### Target minimum direct gap: a search through crystals that contain phosphorus

Goal: among 11 crystals that contain phosphorus, a crystal with a minimum direct gap of 1.21 eV (within 0.07 eV). Each candidate was run singly with PBE in SIESTA 5.4.2. The table below records the volume per atom of the candidates, taken from earlier calculations.

| candidate | structure | volume per atom (Å³) |
|---|---|---|
| Ga5AsP4 | Imm2 | 21.769 |
| Al3SbP2 | I-4m2 | 23.956 |
| K2Be2AsP | P-6m2 | 21.704 |
| NaPF6 | Fm-3m | 15.315 |
| Al5SbP4 | Imm2 | 22.748 |
| Al3GaSb3P | Cm | 27.924 |
| B2PN | R3m | 8.932 |
| Al4As3P | I-42m | 23.114 |
| B4PN3 | Cm | 7.439 |
| Ga4SbP3 | Cm | 23.306 |
| Al3Sb2P | Imm2 | 26.973 |

Previous results for crystals that contain phosphorus had shown that the minimum direct gap was mostly smaller where the volume per atom was larger. This was used to pick candidates. Started with B2PN, which gave 1.36 eV. The last result was above the target. Next was NaPF6, chosen for its larger volume per atom of 15.315 Å³, and it gave 6.82 eV. NaPF6 went the wrong way, against the rule of thumb. The volume per atom evidently did not decide the result alone. Continued. Since the value was too high, the next candidate needed a larger volume per atom. Al3GaSb3P, at 27.924 Å³, was run and gave 0.34 eV. Linear estimate from the last two results: target at a volume per atom of about 26.231 Å³. Closest remaining candidate was Al3Sb2P (26.973 Å³). Result: 0.97 eV. Result too low. Moved to a smaller volume per atom with Al3SbP2 (23.956 Å³): 1.21 eV. The value fell within the tolerance, so the search ended with this crystal.